**Screening crystals of space group F-43m for a given band gap**

Among 9 crystals of space group F-43m, one with a band gap of 5.5 eV, within 0.1 eV, is sought. Calculations use r2SCAN in GPAW 26.7.0, for one candidate at a time. The crystal structures had been relaxed with PBEsol before these calculations. Each candidate is listed below with its known mean atomic mass.

| candidate | mean atomic mass (u) |
|---|---|
| ZrSiO4 | 30.6 |
| CsRbMnF6 | 43.0 |
| Si8Ge7C | 46.6 |
| CsNaMnF6 | 36.1 |
| CsCaHfNbO6 | 54.0 |
| AlNiRuW | 92.6 |
| ReTeS | 115.3 |
| CsKMnF6 | 37.9 |
| CsRbHfI6 | 128.7 |

Earlier results for crystals of space group F-43m show that those with a higher mean atomic mass mostly have a smaller band gap. This guides the choice of candidate.

For CsRbHfI6, the first candidate, the band gap is 2.4 eV. The result is too low. We turn to a lower mean atomic mass and choose CsCaHfNbO6 (54.0 u). It yields 2.9 eV. This lies below the target. We therefore try ZrSiO4, whose mean atomic mass is lower, at 30.6 u. Its result is 5.5 eV. This meets the target of 5.5 eV, so the search ends here.